The question addressed by these PET-OMat-S calculations in UPET is at which biaxial strain in the (0001) plane the mean nearest-neighbour distance of Li2TaOsO6 (R3) equals 1.966 Å, within a tolerance of 0.002 Å. Runs can be performed at -2.4, -1.2, 0, +1.2 and +2.4 %, and at no settings in between.

The search begins at 0 %, with a result of 1.974 Å. At this point the result is too high. It is known that stretching a crystal usually moves its atoms apart. This points the search toward −2.4 %, where the value is 1.957 Å.

A linear estimate from the last two results places the target near −1.1 %, so the next run is at −1.2 %, the closest available setting. It yields 1.965 Å. Since this falls within the tolerance, the search is finished.

The following table gathers every run from the preceding description, in chronological order.

```
strain (%)	mean nearest-neighbour distance (Å)
0	1.974
-2.4	1.957
-1.2	1.965
```